## Screening crystals of two elements for a prescribed density

A crystal with a density of 3.1 g/cm³, within 0.2 g/cm³, is sought among 14 crystals of two elements. One candidate at a time is calculated with HSE06+D3 in VASP 6.6.1. The candidates and their known mean atomic masses are listed below.

```
candidate  structure  mean atomic mass (u)
HgCl          I4/mmm                   118
SiSe2      CdI2 type                    62
HgI           I4/mmm                   164
HfS2       CdI2 type                    81
Ga2Te5          C2/m                   111
SnSe2      CdI2 type                    92
SnI3             R-3                   125
HgS           P3_221                   116
SnS2       CdI2 type                    61
ZrS2       CdI2 type                    52
In2Se3         P-3m1                    93
SiTe2         P2_1/c                    94
C11F7           C2/m                    15
C5Br4         P2_1/c                    42
```

For crystals of two elements, earlier results link the mean atomic mass to the density. Those with a higher mean atomic mass mostly have a higher density. The search makes use of this trend.

1. Starting with SiSe2, the result is 4.8 g/cm³.
2. Too high a result calls for a lower mean atomic mass. The candidate C11F7, at 15 u, gives 1.9 g/cm³.
3. A linear estimate gives a mean atomic mass of about 34 u. Among the remaining candidates, C5Br4 comes closest at 42 u. It gives 3.1 g/cm³.

This crystal is the one that was sought. Its value matches the target of 3.1 g/cm³ within the tolerance.